Goal: an effective hole mass of 0.271 mₑ, within 0.009 mₑ, among 13 crystals of space group Cm that contain phosphorus. One candidate per run, calculated with PBEsol in Quantum ESPRESSO.

The table lists the band gap for each candidate, taken from earlier calculations.

| candidate | band gap (eV) |
|---|---|
| Ga7AsP6 | 1.391 |
| In7AsP6 | 0.385 |
| Ga5SbAs2P2 | 0.489 |
| Al3Ga2As2P3 | 1.323 |
| Ga5InAs3P3 | 0.642 |
| Al3Ga3InP7 | 1.372 |
| AlGaIn4P6 | 0.955 |
| Al3Ga2As3P2 | 1.340 |
| Al7AsP6 | 1.346 |
| Al3As2P | 1.294 |
| Al4Ga2AsP5 | 1.341 |
| Al3AsP2 | 1.614 |
| Al5In2Sb5P2 | 0.384 |

In earlier results on crystals of space group Cm that contain phosphorus, band gaps and effective hole masses mostly rise together, a larger band gap going with a larger effective hole mass. The search relies on this. First, Al7AsP6 is calculated. Its effective hole mass is 0.332 mₑ. The result lies above the target, so the search moves to a smaller band gap. AlGaIn4P6, at 0.955 eV, gives 0.174 mₑ. The last two results give a linear estimate of about 1.195 eV for the band gap, so Al3As2P, at 1.294 eV, is next. It gives 0.265 mₑ. This is the crystal being looked for. The search ends after three runs.